## Search over biaxial strain in the (001) plane for a chosen in-plane stress of SnO (P4/nmm)

The question here is which biaxial strain in the (001) plane brings the in-plane stress of SnO (P4/nmm) to 2.8 GPa, within 0.3 GPa. I ran LDA in CP2K 2026.2 to find it. The available runs cover -1.6, -0.8, +0.8 and +1.6 % and nothing in between.

Starting at -0.8 %, I obtain -1.6 GPa. At this point the value was too low, and it is known that more stretching needs more tensile stress. Following that, I tried +0.8 %, which gave 1.5 GPa. From a straight line through the last two runs I expect the target near +1.47 %, so I go to +1.6 %, the closest available. The result is 2.9 GPa. With 2.9 GPa at +1.6 %, the target is met after three runs.